Search over pressure for a prescribed lattice parameter c in Sb (R-3m)

Calculations with PBEsol+D3 in GPAW 26.7.0 were used to find the pressure that brings the lattice parameter c of Sb (R-3m) to 10.8388 Å within 0.0100 Å. Calculations are available only at 0, 0.5, 1 and 2 GPa.

A first run was made at 2 GPa. It gives 10.6805 Å. Because pressure usually shortens the lattice parameters and the present value is too low, setting 1 GPa was taken next. It gave 10.7878 Å.

A linear estimate based on the last two runs gives about 0.52 GPa. Of the available settings, 0.5 GPa is closest. It yields 10.8425 Å. The run at 0.5 GPa gives 10.8425 Å, which meets the target of 10.8388 Å. The search required three runs.